### Finding a crystal with a chosen band gap among films that contain indium

There are 16 films that contain indium to choose from. We look for one with a band gap of 1.117 eV, within 0.090 eV. The band gap is calculated with r2SCAN in the unnamed code, one candidate at a time.

Previous calculations provide the mean nearest-neighbour distance for all candidates. They are listed in the following table.

```
candidate          crystal structure                     film  mean nearest-neighbour distance (Å)
YSc3Ga2In3N9(010)                  –   7 Å, Ga at the surface                                 2.18
Al2GaInSbAs3(010)                 Cm                    6.2 Å                                 2.49
Mg3ZnIn2(010)                  P-62m                   19.9 Å                                 2.96
Al2In2PN3(010)                    Cm                    5.3 Å                                 1.96
Ti2In5(100)                   P4/mbm                    9.9 Å                                 2.90
AlInBi2(010)                    Amm2                   12.1 Å                                 2.93
In2S3(10-10)                    R-3c                    5.7 Å                                 2.43
InSn(010)                       C2/m                   10.1 Å                                 3.16
Sc2InN3(010)                    Immm                    4.6 Å                                 2.19
In2PN(11-20)                    P3m1                    3.9 Å                                 2.16
In2Ag(101)                    I4/mcm                    8.9 Å                                 2.87
ScInO3(0001)                     R-3                   14.2 Å                                 2.06
In3BiS6(010)                  P2_1/m                    7.7 Å                                 2.48
InCu6Sn(001)                       –  10 Å, In at the surface                                 2.58
In2O3(11-20)                    R-3c                   11.0 Å                                 2.10
Al2GaInN4(100)                   I-4                   11.3 Å                                 1.88
```

Earlier data on films that contain indium help here. In these, the band gap is mostly smaller where the mean nearest-neighbour distance is larger. This tells us which candidate to try. We start with AlInBi2(010). The result is 0.000 eV. Too low. We move to a smaller mean nearest-neighbour distance and choose Al2GaInSbAs3(010) (2.49 Å). The result is 0.589 eV. Draw a straight line through the last two points. It meets the target at a mean nearest-neighbour distance of about 2.10 Å. We take In2O3(11-20), with 2.10 Å, which gives 1.059 eV. This crystal meets the tolerance. The search ends after three runs.